I want the share of Ge replaced by Sn at which the density of Ge (diamond) reaches 5.179 g/cm³, within 0.020 g/cm³. I calculate it with rVV10 in the unnamed plane-wave code. Runs are possible at 0, 25, 50, 75 and 100 % only.

Starting point 75 %. Result: 5.245 g/cm³. That is above the target. I cannot yet tell the direction, so I run 50 % as well. Result: 5.192 g/cm³. That meets the target of 5.179 g/cm³, and I end the search.